Selection of crystals of three elements by lattice thermal conductivity at 300 K

Among 14 crystals of three elements, one is sought whose lattice thermal conductivity at 300 K lies within 2.0 W/(m K) of 40.5 W/(m K). Candidates are calculated one after the other, using PBEsol in GPAW. The Debye temperatures of the candidates come from earlier calculations. They are as follows.

| candidate | elastic Debye temperature (K) |
|---|---|
| Al3As2P (I-4m2) | 418.99 |
| AlGa2As3 (I-4m2) | 343.08 |
| NaLi7Se4 (P-43m) | 346.89 |
| TaCoSn (half-Heusler) | 366.31 |
| NaBeBi (P6_3/mmc) | 227.60 |
| ZnSiN2 (R-3m) | 764.79 |
| CsLiTe (P4/nmm) | 152.92 |
| Al2GaAs3 (I-4m2) | 359.99 |
| Cs2PtS2 (Immm) | 183.41 |
| NbRhPb (half-Heusler) | 273.93 |
| Al2InAs3 (P3m1) | 317.96 |
| CaCd2P2 (P-3m1) | 326.65 |
| MgCdS2 (P-4m2) | 261.72 |
| B2SbAs (P-4m2) | 552.87 |

The choice is guided by earlier results for crystals of three elements. In these, a higher Debye temperature mostly comes with a higher lattice thermal conductivity at 300 K.

CaCd2P2 is calculated first. It gives 3.6 W/(m K).

This is too low. A crystal with a higher Debye temperature is next: Al3As2P, with 418.99 K. It gives 43.1 W/(m K).

The last two points, joined by a straight line, reach the target near a Debye temperature of 412.91 K. TaCoSn is the nearest candidate left (366.31 K). It gives 22.2 W/(m K).

Search closed without a match after three runs. The results so far and the search rule put the wanted Debye temperature between 366.31 K and 418.99 K. No untried candidate has a Debye temperature in that interval. The closest result was that of Al3As2P, at 43.1 W/(m K).